LaHg (CsCl type): setting the density by biaxial strain in the (001) plane

The question is which biaxial strain in the (001) plane brings the density of LaHg (CsCl type) to 9.419 g/cm³, within 0.009 g/cm³. Calculations with r2SCAN in VASP answer it. The available settings are -1.5, 0, +1.5 and +3 %. No others can be run.

Run one is at 0 %. It gives 9.491 g/cm³. So far the result is too high. Since stretching a crystal usually lowers its density, the next setting is +1.5 %. It gave 9.413 g/cm³.

The result lies within the tolerance. No further runs are needed. For an exact 9.419 g/cm³, interpolation between runs suggests about +1.38 %.